Selecting from films that contain oxygen by electron affinity

With vdW-DF-cx in SIESTA, the electron affinity of 12 films that contain oxygen is calculated in turn to find one within 0.200 eV of 4.144 eV.

Earlier calculations supply the following values of mean nearest-neighbour distance:

| candidate | crystal structure | film | mean nearest-neighbour distance (Å) |
|---|---|---|---|
| Ba2SnO4(001) | I4/mmm | 19.9 Å | 2.2622 |
| Ta2O5(010) | Cmmm | 6.5 Å | 1.9297 |
| InCuO2(11-20) | R3m | 7.0 Å | 1.9836 |
| MgO(001) | rock salt | 12.6 Å | 2.1257 |
| GeO2(100) | P4_32_12 | 5.0 Å | 1.7944 |
| TiSiO4(010) | Cmmm | 6.3 Å | 1.7940 |
| Sr2ZnCu2S2O2(100) | I4/mmm | 7.9 Å | 2.2501 |
| Al2CuAgO4(11-20) | P-6m2 | 5.8 Å | 1.8596 |
| InGaZnO4(11-20) | R3m | 8.2 Å | 1.9653 |
| SnO2(001) | rutile | 6.4 Å | 2.0271 |
| Li2O(311) | antifluorite | 12.6 Å | 1.9172 |
| ZnWO4(010) | P2/c | 17.5 Å | 1.8773 |

Earlier results for films that contain oxygen show that those with a larger mean nearest-neighbour distance mostly have lower values of electron affinity. This guides the choice.

First comes GeO2(100), which gives 5.206 eV.

This is above the target. A candidate with a larger mean nearest-neighbour distance should help, and ZnWO4(010) has one, at 1.8773 Å. Its result is 4.271 eV.

This is the crystal that was looked for, and the search ends.